For GaP (zinc blende), the shear strain between [001] and [110] is sought at which the minimum direct gap comes to 1.614 eV (within 0.010 eV). Calculations with PBEsol in FLEUR MaX-R8.1 were used for this. Prior to these calculations, the geometries were relaxed using another method, r2SCAN. Apart from 0, +1.5, +3 and +4.5 %, no settings are accessible to the runs.

At 0 %, a value of 1.758 eV is obtained. A result that is too high at the edge of the range leaves only one direction open. Accordingly, +1.5 % was chosen next, giving 1.693 eV. A linear estimate from the last two runs puts the target at about +3.3 %. The closest setting available, +3 %, was used and gives 1.611 eV. The result is close enough to the target of 1.614 eV, and three runs were needed in total.